For BaSrHf2O6 (Imm2), which pressure brings the lattice parameter a to 5.748 Å, give or take 0.010 Å? We find out by running PBEsol in Quantum ESPRESSO. Keep in mind that the runs are limited to 0, 5, 10 and 20 GPa.

We start at 0 GPa and get 5.831 Å.

The current value is too high. From physics, pressure usually shortens the lattice parameters, so the search moves on to 10 GPa. The result is 5.719 Å.

The target now lies between the results at 0 GPa and 10 GPa, so we try 5 GPa, which lies in between. It gives 5.773 Å.

There is no setting that meets the target. It lies between the results for 5 GPa and 10 GPa, and neither is close enough. We keep 5 GPa as the closest, with 5.773 Å, and note that a linear interpolation gives about 7.3 GPa for 5.748 Å.